The question is which strain along [100] under uniaxial stress brings the transverse strain of TaNbCoRu5 (Immm) to -0.5 %, within 0.1 %. Calculations with MACE-MPA-0 in MACE answer it. The available settings are limited to -3, -1.5, +1.5 and +3 %.

Starting at -1.5 %, the calculation gives 0.5 %. The result so far is too high, and a crystal that is stretched in one direction usually shrinks across it. This points to +1.5 %, which gives -0.5 %. The target is -0.5 %, and this result is within tolerance. The search ends after two runs.